Question: which of the 14 crystals that contain tellurium has a maximum zone-centre phonon frequency without LO shift of 1060.8 cm⁻¹, within 10.0 cm⁻¹? The maximum zone-centre phonon frequency without LO shift is calculated with PET-MAD-S 1.6 in UPET, one candidate at a time.

Volume per atom of the candidates, from earlier calculations:

| candidate | volume per atom (Å³) |
|---|---|
| SnPb3Te4 (C2/m) | 34.49 |
| Mg5Te3Se2 (R3m) | 30.62 |
| Mg2Zn3BeTe6 (P3m1) | 29.16 |
| Mg2Pb2TeSe3 (P3m1) | 34.07 |
| RbTlTe (Pnma) | 42.39 |
| Zn2HgTe2S (P3m1) | 27.69 |
| Cu2HgSnTe4 (I-4) | 30.38 |
| Pb5Te3S2 (I4/mmm) | 31.91 |
| Be5HgTe6 (Cm) | 24.49 |
| In2TeS (Ima2) | 29.95 |
| ZnCu2GeTe2Se2 (P1) | 24.43 |
| Zn6TeSe3S2 (Pm) | 22.55 |
| WTeSO9 (P3m1) | 11.80 |
| Mg6TeSe2S3 (P3m1) | 25.54 |

Trend for crystals that contain tellurium from earlier results: larger volume per atom, mostly lower maximum zone-centre phonon frequency without LO shift. The candidates are chosen accordingly.

For Zn6TeSe3S2, the first candidate, the maximum zone-centre phonon frequency without LO shift is 300.9 cm⁻¹. The result falls short of the target. Next: WTeSO9, whose volume per atom is smaller (11.80 Å³). Result: 1054.5 cm⁻¹. This meets the target of 1060.8 cm⁻¹, so the search ends with this crystal.